Using LDA in the unnamed plane-wave code, I look for the biaxial strain in the (0001) plane at which the mean nearest-neighbour distance of MoSe2 (P6_3/mmc) equals 2.4986 Å, within 0.0009 Å. For this exercise, runs are possible at -1.5, -0.75, 0, +0.75 and +1.5 % only.

Starting at 0 %, I obtain 2.5029 Å.

The value so far is too high. Since stretching a crystal usually moves its atoms apart, I know which side to search on, and I try -1.5 % next. It gives 2.4942 Å.

According to a linear estimate from the last two runs, about -0.74 % should hit the target. The nearest available choice is -0.75 %. It yields 2.4985 Å.

That is within the tolerance, which ends the search.